We search for the biaxial strain in the (0001) plane that sets the volume per atom of ZnS (P6_3mc) to 20.015 Å³ within 0.040 Å³. Each run uses Stillinger-Weber in LAMMPS. Calculations are available only at -1.5, 0, +1.5 and +3 %.

The first run, at 0 %, gives 19.749 Å³. The result to date is too low. The next step follows from the fact that stretching a crystal usually gives it more volume. Setting +3 % gives 20.286 Å³. Fitting a straight line to the last two points gives roughly +1.5 %. The nearest setting we can use is +1.5 %. It returns 20.012 Å³. The target, 20.015 Å³, is thus met within the tolerance. In total the search took three runs.